Calculations with PBE in SIESTA are used to find the thickness of a film with (101) faces that brings the density of states near the Fermi level of NiPt (P4/mmm) to 1.572 states/eV per atom, within 0.004 states/eV per atom. Calculations can be done at 4.3, 8.7, 13 and 17.4 Å and at no other setting.

The first run, at 8.7 Å, gives 1.583 states/eV per atom. The value is too high. Since a single run does not show the direction, a second one follows at 13 Å and gives 1.572 states/eV per atom. The result lies close enough to 1.572 states/eV per atom, so the search stops after two runs.